Ga2In3BN6 (P3m1): setting the minimum direct gap by pressure

We want to know at what pressure the minimum direct gap of Ga2In3BN6 (P3m1) comes to 0.42 eV, give or take 0.01 eV. To find out, we run SCAN in VASP. Before running these calculations, we relaxed all structures with PBE. You can pick from 0, 2.5, 5 and 7.5 GPa, and no other settings are possible for the runs.

We start at 0 GPa and get 0.36 eV. The first run used the setting at one end of the range, and its result was too low. That leaves only the settings on one side, so the next run uses 5 GPa, which gives 0.46 eV.

Drawing a straight line through the last two results, the target lies near 3.0 GPa. The nearest available setting, 2.5 GPa, gives 0.42 eV. That falls within the tolerance, so the search is finished.